## Finding the share of Co replaced by Ti at which Co (hcp) has a desired distance to the site's neighbours

This study addressed the share of Co replaced by Ti required for a distance to the site's neighbours of 2.530 Å in Co (hcp), within 0.002 Å. The distance to the site's neighbours was calculated with CHGNet 0.3.0 using the chgnet package. Only the settings 0, 2.78, 4.17 and 6.25 % were available for the calculations.

At 0 %, the initial run resulted in 2.488 Å. Since the opening run at an outermost setting fell short of the target, the search continued on the one remaining side, with 4.17 %, which yielded 2.531 Å. This met the target of 2.530 Å within the tolerance, completing the search after two runs.